# Search over biaxial strain in the (001) plane for the target maximum zone-centre phonon frequency without LO shift of GaInP2 (Pmn2_1)

Target: a maximum zone-centre phonon frequency without LO shift of 363 cm⁻¹ for GaInP2 (Pmn2_1), tolerance 1 cm⁻¹. Variable: biaxial strain in the (001) plane. Calculations: PBE in the unnamed code. The accessible settings are limited to -2.25, -1.5, -0.75 and 0 %.

The first run, at 0 %, gives 351 cm⁻¹. The extreme setting used first gave a value below the target, so the search continues on one side only, with -1.5 %. The result is 359 cm⁻¹. From a straight line through the two latest results, the target falls at roughly -2.25 %. The closest available setting is -2.25 %. It yields 363 cm⁻¹. This is within tolerance of the target, and the search ends.